Using UPET 0.3.1 with PET-OMAD-S, we search for the share of Sn replaced by C that brings the transverse speed of sound of Si2Sn (Cm) to 3.23 km/s within 0.10 km/s. The accessible settings are restricted to 0, 25, 50, 75 and 100 %.

The first run, at 75 %, gives 4.78 km/s.

This is too high, and one run does not show which direction lowers it. A second run at 25 % gives 3.30 km/s. This value falls inside the tolerance, which concludes the search.